PBEsol calculations in the unnamed plane-wave code are used to find at which strain along [0001] under uniaxial stress the minimum optical phonon frequency of ScInN2 (R-3m) equals 152.3 cm⁻¹, within 1.0 cm⁻¹. Calculations can be carried out only at the following settings: -4.5, -3, -1.5 and 0 %.

At 0 %, the first run gives 133.3 cm⁻¹. With the first run at the end of the available range and its result too low, all remaining candidates lie on one side. -1.5 % is tried next and gives 140.0 cm⁻¹.

A straight line through the last two runs reaches the target at about -4.3 %. The nearest available setting is -4.5 %, which gives 152.7 cm⁻¹. Here the result falls within the tolerance, which concludes the search.